Target: a minimum direct gap of 1.65 eV for YHSe (P-6m2), within 0.01 eV. Setting: strain along [11-20] under uniaxial stress. Method: PBEsol in Quantum ESPRESSO. Calculations are available only at 0, +0.8, +1.6 and +2.4 %.

The search begins at +0.8 %, with a result of 1.71 eV.

This exceeds the target. A single run gives no direction. At 0 %, the result is 1.77 eV.

A linear estimate from the last two runs gives about +1.60 %. We run at +1.6 %, the closest setting, and obtain 1.65 eV.

The target is reached within the tolerance. In total, three runs were made.